This search looked for a crystal among 10 crystals of two elements whose density was 5.5 g/cm³ to within 0.2 g/cm³. Each candidate was calculated separately with revPBE in ABINIT 10.8.3.

The table below gives the known mean atomic mass of each candidate.

| candidate | structure | mean atomic mass (u) |
|---|---|---|
| Si3Sn | P3m1 | 50.74 |
| ScZr3 | Cu3Au type | 79.66 |
| CaSi2 | P6/mmm | 32.08 |
| InSb | wurtzite | 118.29 |
| MgS | rock salt | 28.18 |
| MgAu | CsCl type | 110.64 |
| SiC3 | P-4m2 | 16.03 |
| BaS | rock salt | 84.70 |
| MgPd | CsCl type | 65.36 |
| AlN | zinc blende | 20.49 |

Among crystals of two elements, a higher mean atomic mass had mostly gone with a higher density in earlier results, and the choice was guided by this. The search began with MgS, whose density came out as 2.6 g/cm³. Since the last result fell short of the target, ScZr3 was tried next, as its mean atomic mass of 79.66 u was higher. It gave 5.6 g/cm³. This crystal met the tolerance, and the search ended with it. In total, two runs were made.